### Biaxial strain in the (001) plane and the minimum direct gap of W4Se7S (Pm)

The biaxial strain in the (001) plane is sought at which the minimum direct gap of W4Se7S (Pm) comes to 1.084 eV, to within 0.006 eV. Runs use PBE+D3(BJ) with VASP. The answer is limited to the computed settings, which are -1, -0.5, 0, +0.5 and +1 %.

At +1 %, the starting point, the result is 1.143 eV. A value above the target at the end of the range leaves only one direction open. The run with +0.5 % comes next and gives 1.115 eV. A straight line through the last two runs reaches the target at about -0.05 %. The nearest available setting, 0 %, gives 1.084 eV. This satisfies the tolerance. No more settings are tried.